## Finding a crystal with a given mean nearest-neighbour distance among crystals of space group P2_1/m

The task is to find which of 15 crystals of space group P2_1/m has a mean nearest-neighbour distance of 2.02 Å, within 0.04 Å. For this, the mean nearest-neighbour distance of one candidate after another is calculated with PET-OMat-S, using UPET 0.3.1.

Each candidate has a known mean atomic mass, and these values are listed in the following table.

```
candidate,mean atomic mass (u)
CuAg,85.7
Li2Mg2BiAs,57.7
HfTiSiGe,81.8
Si3C,24.1
Sn2PbTe2Se,129.8
PdPtSi2,89.4
Al2Ni,37.6
TaVNi6,73.0
Y2TiCuO6,38.5
MgMnO2,27.8
CsGeI3,117.2
NbNi6Mo,67.6
Si3Sn,50.7
Mo2S3,57.6
CoNiSiGe,54.6
```

In earlier results for crystals of space group P2_1/m, crystals with a higher mean atomic mass mostly showed a larger mean nearest-neighbour distance. Candidates are therefore picked with this trend in mind.

First, Sn2PbTe2Se is calculated, and a value of 3.10 Å is found. This result is too high, so a crystal with a lower mean atomic mass is chosen next: Si3C, whose mean atomic mass is 24.1 u. It gives 2.00 Å. The crystal that was sought has thus been found.